**Finding the thickness of a film with (10-10) faces that gives InP (wurtzite) a chosen minimum direct gap**

This search asks which thickness of a film with (10-10) faces gives InP (wurtzite) a minimum direct gap of 1.353 eV, with a tolerance of 0.050 eV. The answer comes from a series of calculations with revPBE+D3(BJ) in GPAW. For these calculations we started from crystal structures that had been relaxed with PBE. Only 3.6, 7.3, 10.9 and 14.6 Å are available as settings for the runs, and any answer must be chosen from among them.

We begin with a first run at 3.6 Å, which gives 1.978 eV.

Since the first run sat at the edge of the available settings and its value was too high, all remaining candidates lie on one side. Of these, 7.3 Å comes next, and it gives 1.321 eV.

That result is close enough to the target, 1.353 eV, and the search ends after two runs.